### Finding a crystal with the right formation energy among crystals of space group R-3m that contain zirconium

Here there are 8 crystals of space group R-3m that contain zirconium, and the goal is the one whose formation energy comes to 0.39 eV/atom, within 0.09 eV/atom. Each candidate is calculated separately with LDA, using GPAW 26.7.0. Earlier calculations provide the volume per atom for all of the candidates, collected in this table:

| candidate | volume per atom (Å³) |
|---|---|
| ZrTiN2 | 10.300 |
| ZrC | 15.895 |
| ZrHf | 21.105 |
| ZrCl | 21.104 |
| Zr3SiO8 | 10.072 |
| Li5Zr2 | 18.344 |
| ZrWC2 | 11.017 |
| ZrHfC2 | 12.216 |

What guides the choice is a trend in earlier results for crystals of space group R-3m that contain zirconium: where the volume per atom is larger, the formation energy is mostly higher too.

The first candidate is ZrC, with a formation energy of 0.22 eV/atom. We're below the target, so we pick Li5Zr2, whose volume per atom of 18.344 Å³ is larger. That gives 0.38 eV/atom. So the search stops here, since this crystal is the one we were after, found after two runs.